For PbF2 (fluorite), the band gap should reach 4.16 eV, within 0.01 eV. The pressure needed is found with PBEsol in VASP. The choice is limited to 0, 5, 10, 15 and 20 GPa, since runs are possible only there.

A first run at 15 GPa yields 4.20 eV. This is too high, and one run does not show which way to go, so a second run follows at 5 GPa. It gives 4.27 eV. A straight line through the last two runs reaches the target at about 20.7 GPa. The nearest available setting, 20 GPa, gives 4.16 eV. The result is within the tolerance, and no further run is needed.